### Films that contain cadmium: search by electron affinity

Among 10 films that contain cadmium, a crystal is sought whose electron affinity is 3.3 eV ± 0.1 eV. Candidates are calculated one by one with r2SCAN in VASP. Before the calculations reported here, each structure was relaxed using PBEsol.

Known band gap of the candidates (earlier calculations):

```
candidate        crystal structure    film  band gap (eV)
CdPbSeS(11-20)                 R3m   8.0 Å          1.889
CdHgSeS(11-20)                 R3m   8.5 Å          1.350
Cd5TeSe2S2(100)               Imm2   6.4 Å          2.026
Cd2AsCl(11-20)                P3m1   4.4 Å          2.118
CdCu2SiTe4(100)              I-42m  15.2 Å          0.754
MgCdSe2(110)                Pmn2_1   7.6 Å          1.389
Cd2PI(11-20)                   R3m   6.5 Å          1.949
CdPb3Te4(100)                 C2/m   7.3 Å          0.556
ZnCd3Te4(010)                   Cm   6.8 Å          2.348
CdTe(110)              zinc blende  18.4 Å          1.622
```

Earlier results for films that contain cadmium show that those with a larger band gap mostly have a smaller electron affinity. This guides the choice of the next candidate.

Run 1: CdHgSeS(11-20), 4.5 eV. Too high. Next: ZnCd3Te4(010), with a larger band gap (2.348 eV). Result: 3.3 eV. The tolerance is met, and this crystal is the one looked for. The search took two runs.